This page tracks a search through 13 crystals of space group I4/mmm that contain molybdenum for an elastic constant C44 of 129 GPa within 3 GPa, with each candidate calculated separately in UPET 0.3.1 at the PET-MAD-S 1.6 level. For each candidate, the formation energy is known from earlier work, and the table below summarises it.

| candidate | formation energy (eV/atom) |
|---|---|
| Ti2Al12WMo | −0.3635 |
| Zr2NbMo2C5 | −0.4921 |
| NbV2Mo2C5 | −0.3053 |
| NbMo2 | −0.0798 |
| Al2Mo | −0.1723 |
| Nb7Mo | −0.0213 |
| Al3Mo2 | −0.1218 |
| Ti3MoC4 | −0.8354 |
| TiMo2 | −0.1802 |
| Ti2MoCN2 | −1.2651 |
| Al4CuMo | −0.1418 |
| Hf2NbMo2C5 | −0.5431 |
| Nb2Mo3 | −0.0468 |

Among crystals of space group I4/mmm that contain molybdenum, a higher formation energy has mostly gone together with a lower elastic constant C44 in earlier results. We use this to choose the next candidate.

1. A first calculation for Al4CuMo gives an elastic constant C44 of 60 GPa.
2. Because the result is too low, we choose Ti3MoC4 next, whose formation energy of −0.8354 eV/atom is lower. Its value is 131 GPa.

Since the result agrees with the target value, 129 GPa, within the tolerance, this is the crystal we wanted.